Which share of Au replaced by Pd brings the formation energy of CuAuSn2 (R3) to -0.1278 eV/atom within 0.0090 eV/atom? Runs with r2SCAN in GPAW answer this. The available settings are 0, 33.3, 66.7 and 100 %. No other settings can be run.

At 0 %, the first run gives -0.0615 eV/atom. After a first run at the end of the range that came out too high, only one direction is left. 66.7 % gives -0.1949 eV/atom. A linear estimate from the last two runs points to about 33 %. We run the nearest setting, 33.3 %, and get -0.1336 eV/atom. That is close enough to -0.1278 eV/atom. The search stops after three runs.